The effective hole mass of crystals that contain nitrogen and how to select by it

Using HSE06 calculations in VASP, one crystal at a time, we look among 9 crystals that contain nitrogen for an effective hole mass of 0.435 mₑ, within 0.010 mₑ. The calculations were done on structures relaxed beforehand with a separate method, r2SCAN.

We start from what earlier calculations have already established, namely the band gap of each candidate, given in the table that follows.

| candidate | structure | band gap (eV) |
|---|---|---|
| ScIn5N6 | P3m1 | 1.2 |
| Al2PN | Pmc2_1 | 1.4 |
| ScIn2N3 | Immm | 1.8 |
| Mg2TaN3 | C2/m | 2.1 |
| Y2ScN3 | Immm | 1.0 |
| ScGa5N6 | P3m1 | 3.3 |
| YSc2In2N5 | R3m | 2.3 |
| B2PN | Pmc2_1 | 1.9 |
| Si2GeSn3N8 | Cm | 2.4 |

To guide the choice, we use what earlier results for crystals that contain nitrogen show, namely that a larger band gap usually comes with a larger effective hole mass.

1. The search opens with Si2GeSn3N8, whose effective hole mass is 0.697 mₑ.
2. The value lies above the target, so the next candidate should have a smaller band gap. We take ScIn5N6, with 1.2 eV, and obtain 0.398 mₑ.
3. From a linear estimate through the last two results, the target should lie at a band gap near 1.3 eV. Of the candidates still open, Al2PN at 1.4 eV is nearest. It gives 0.437 mₑ.

The result meets the condition, so this is the crystal sought, found after three runs.